The question for this entry: at which biaxial strain in the (001) plane does the mean nearest-neighbour distance of MgZnBi4O12 (Pm) reach 2.077 Å, within 0.001 Å? We answer it with PBEsol calculations in the unnamed plane-wave code. The setup allows runs at -1.6, -0.8, 0, +0.8 and +1.6 % and at nothing in between.

Our first setting is 0 %. It gives 2.085 Å. The value so far is too high. Since stretching a crystal usually moves its atoms apart, the next setting to try is -0.8 %, which gives 2.081 Å. From the last two runs, a straight line predicts the target at roughly -1.60 %. The nearest setting on offer is -1.6 %. It yields 2.077 Å. That is close enough to 2.077 Å to count, so the search ends after three runs.